Searching films with (010) faces for a chosen minimum direct gap

Calculations with PBE in GPAW search 8 films with (010) faces for a minimum direct gap of 1.7 eV, within 0.1 eV, one candidate at a time.

Previous calculations fix the mean nearest-neighbour distance of every candidate. The table below gathers these results.

| candidate | crystal structure | film | mean nearest-neighbour distance (Å) |
|---|---|---|---|
| MgSiP2(010) | Pna2_1 | 8.1 Å | 2.2864 |
| MgSn2O3(010) | P2_1/m | 6.0 Å | 2.0654 |
| BeCd2Se2S(010) | Imm2 | 18.4 Å | 2.3502 |
| Ga3SbAs2(010) | Imm2 | 12.5 Å | 2.5261 |
| ZnAs(010) | Pbca | 11.0 Å | 2.4754 |
| TaTlS3(010) | Pnma | 5.3 Å | 2.3923 |
| Al6SbAs4P(010) | Cm | 18.4 Å | 2.4550 |
| Ba2LaTaO6(010) | C2/m | 9.2 Å | 2.1695 |

Earlier results for films with (010) faces show that those with a larger mean nearest-neighbour distance mostly have a smaller minimum direct gap, and this guides the choice of the next candidate. We begin with ZnAs(010) and obtain 1.0 eV. That is too low, so the next candidate has a smaller mean nearest-neighbour distance: MgSiP2(010), at 2.2864 Å. It gives 1.7 eV. This crystal fits the target of 1.7 eV, and the search concludes after two runs in total.